Searching among crystals that contain zinc for a crystal with a chosen Young's modulus

Calculations at the SevenNet-l3i5 level in SevenNet 0.13.0 are used here to find, one by one, which of 13 crystals that contain zinc has a Young's modulus of 49 GPa, within 5 GPa. Listed here is volume per atom for the candidates, as found in earlier calculations.

```
candidate         structure  volume per atom (Å³)
LiZnAs         half-Heusler                 17.81
ZnIn2SnO6               R-3                 12.94
ZnGeH6                  R-3                 10.31
MgZn3F8                Immm                 11.99
Mg5Zn3Cd2Te10            Pm                 33.44
Sr4MgZnN4              Cmmm                 19.97
ZnSnN2               P2_1/c                 14.61
MgZn2Al2Si3N8            Pm                 10.70
MgZnGe4O10             Amm2                 11.13
ZnHgTeSe                R3m                 30.04
Zn3CdHgSe5             Imm2                 26.21
ZnCuO2             I4_1/amd                  9.83
V2ZnAl               P4/mmm                 14.12
```

For crystals that contain zinc, earlier results indicate that Young's modulus mostly falls where volume per atom is larger. The search uses this to pick candidates.

The first candidate is ZnSnN2, with a Young's modulus of 128 GPa.

Too high. Next is Zn3CdHgSe5, whose volume per atom of 26.21 Å³ is larger, with a result of 47 GPa.

Being within the tolerance, this crystal concludes the search.